Reaching a target density in AlGa2InP4 (Amm2) by varying the share of Ga replaced by B

The task is to find the share of Ga replaced by B that brings the density of AlGa2InP4 (Amm2) to 3.553 g/cm³, within 0.020 g/cm³. Each run is a PET-MAD-S 1.6 calculation in UPET. Only the settings 0, 25, 50, 75 and 100 % are open to us.

The starting point is 25 %. There the value is 3.831 g/cm³.

Too high so far. We cannot yet tell which way to move. The second run, at 50 %, yields 3.757 g/cm³.

The direction was correct. The step was too short. At 75 %, further along, the value is 3.662 g/cm³.

We moved in the right direction, but too little. The next setting, 100 %, goes further. The result is 3.555 g/cm³.

This falls within the tolerance. No further runs are needed.